### Tuning the density of AlBAsN (R3m) by varying the biaxial strain in the (10-10) plane

At what biaxial strain in the (10-10) plane does the density of AlBAsN (R3m) reach 4.095 g/cm³, to within 0.008 g/cm³? We answer this with calculations using PBEsol in SIESTA 5.4.2. The runs are restricted to 0, +0.8, +1.6 and +2.4 %, and no other settings can be used.

The first run, at 0 %, gives 4.205 g/cm³.

Our value is too high. It is known that stretching a crystal usually lowers its density, so the search continues with +0.8 %. This gives 4.151 g/cm³.

A straight line through the last two runs reaches the target at about +1.63 %. The nearest available setting is +1.6 %, which gives 4.097 g/cm³.

This is within the tolerance, so the search stops here.